# Identification of a crystal with a specified effective electron mass among crystals of four elements

Among 8 crystals of four elements, a crystal is sought whose effective electron mass is 0.412 mₑ, to within 0.020 mₑ. For this purpose the effective electron mass is calculated candidate by candidate with r2SCAN using GPAW 26.7.0.

The band gap of each candidate is known from earlier calculations and is listed in the table below.

| candidate | structure | band gap (eV) |
|---|---|---|
| Sc4GeSnTe8 | C222 | 0.4 |
| K2AgSbS4 | Fddd | 1.9 |
| ZrHf2GeO8 | Pmm2 | 4.4 |
| SrCaHf2O6 | P4/mmm | 4.3 |
| Cs2LiVS4 | Fddd | 1.9 |
| Ga4TeSeS2 | Ama2 | 0.4 |
| GeSnTeSe | Cm | 0.3 |
| YSc2In2N5 | Cmmm | 1.0 |

Earlier results for crystals of four elements show that those with a larger band gap mostly have a larger effective electron mass. This is used to guide the choice of candidates. As the first candidate, SrCaHf2O6 is taken. Its effective electron mass comes out as 0.505 mₑ. The value is too high. The next candidate is therefore K2AgSbS4, whose band gap is smaller, at 1.9 eV, and for which 0.400 mₑ is obtained. The result lies within the tolerance of the target, so this is the crystal that was looked for, and the search is concluded after two runs.